# Finding the biaxial strain in the (0001) plane that gives AlGaO3 (R3c) a target birefringence

For AlGaO3 (R3c), the birefringence should come to -0.054, within 0.002. Calculations with LDA in the unnamed code determine the biaxial strain in the (0001) plane needed. Calculations are available only at the following settings: 0, +1.2, +2.4 and +3.6 %.

A first calculation at 0 % yields -0.029.

Starting at an extreme setting gave a value above the target. The remaining candidates therefore all lie on one side, and +2.4 % is tried next. The result is -0.054.

That falls within the tolerance, which ends the search. It took two runs in total.